I want to find the thickness of a film with (110) faces at which BAs (zinc blende) has an ionisation energy of 5.119 eV, within 0.009 eV. For this, I run PBEsol calculations in VASP. The set of settings I can compute is fixed to 6.8, 11.8, 16.9 and 22 Å, and no other setting can be checked.

The first run, at 6.8 Å, gives 5.254 eV. The first run, at the extreme end of the available settings, gave a result that was too high, so only the settings on one side of it remain. I continue with 16.9 Å, which gives 5.081 eV.

Between 6.8 Å and 16.9 Å the target is crossed, so I choose 11.8 Å next. The result is 5.121 eV. That meets the target of 5.119 eV within the tolerance, and the search ends after three runs.

I list the complete sequence of runs below, in the order in which I performed them.

| thickness (Å) | ionisation energy (eV) |
|---|---|
| 6.8 | 5.254 |
| 16.9 | 5.081 |
| 11.8 | 5.121 |